For Ta2O5 (Pmmn), find the biaxial strain in the (100) plane that gives a band gap of 2.42 eV, within 0.02 eV. Method PBEsol, program VASP 6.6.1. Runs are possible only at -2, -1, 0, +1 and +2 %.

The first setting, -1 %, gives 2.09 eV. The value is below target. One run does not show which way to go, so 0 % is tried next, giving 2.12 eV. The last step helped but fell short, so +1 % is next, giving 2.29 eV. A straight line through the last two results points to about +1.8 %. +2 % is the nearest setting and gives 2.42 eV. The target of 2.42 eV is met within tolerance, so the search stops here.